Search for a target mean nearest-neighbour distance among crystals of space group Pmmn

The aim is to find which of 10 crystals of space group Pmmn has a mean nearest-neighbour distance of 1.825 Å, within 0.030 Å. The mean nearest-neighbour distance is calculated for one candidate at a time with PET-MAD-S 1.6+D3(BJ) in UPET 0.3.1.

Known values of the mean atomic mass for all candidates are given in the table.

```
candidate  mean atomic mass (u)
Sc4AlGaN6                 30.05
CaMgF4                    23.40
TiIN                      62.92
WMoSe4                    99.28
TiBrN                     47.26
CaCdF4                    38.08
Na4SeS                    33.83
Li5AlO4                   12.57
HfNCl                     75.98
NaBiS2                    74.02
```

The choice was guided by a trend found in earlier results for crystals of space group Pmmn: where the mean atomic mass is higher, the mean nearest-neighbour distance is mostly larger as well. The first calculation, for CaCdF4, yields a mean nearest-neighbour distance of 2.328 Å. The value exceeds the target. The next candidate therefore has a lower mean atomic mass: Li5AlO4, at 12.57 u, which gives 1.832 Å. Its value lies within the tolerance, and it is thus the crystal sought.